Goal of this workflow: an elastic constant C13 of 61.50 GPa (within 1.00 GPa) for BN (wurtzite), reached by adjusting the pressure. Each run is a PBEsol calculation in VASP. The settings available for a run are 0, 4, 8 and 16 GPa, and nothing in between.

At 16 GPa, the first calculation comes out at 89.52 GPa. With the first run at the end of the range already too high, every remaining candidate lies on one side. The workflow picks 8 GPa and obtains 75.68 GPa. The last two results, joined by a straight line, point to about -0.2 GPa. Running at the nearest available setting, 0 GPa, gives 62.17 GPa. This meets the target within the tolerance. The search took three runs in total.